Which of 10 crystals of space group F-43m had a volume per atom of 11.93 Å³, within 0.20 Å³? The volume per atom was calculated for one candidate at a time with SevenNet-0+D3(BJ) in SevenNet. The table gives the mean atomic mass of each candidate, known in advance.

```
candidate,mean atomic mass (u)
Li6PBrO5,17.9
ReTeS,115.3
SrTaSbO6,54.0
MgZnRh4O8,45.0
ZrSi5N8,24.6
MgSc4ZnO8,28.4
MgZnCo4O8,32.4
MgIn4CdO8,51.7
MgZnGa4O8,35.5
MgZnIr4O8,70.5
```

Previous calculations on crystals of space group F-43m had shown a tendency for the volume per atom to be larger when the mean atomic mass was higher. That tendency guided which candidate came next.

The first candidate was Li6PBrO5, with a volume per atom of 10.83 Å³. Since the value was below the target, MgSc4ZnO8 was tried next, with a higher mean atomic mass of 28.4 u. The result was 11.99 Å³. This was the crystal in question, since its value lay within the tolerance of the target.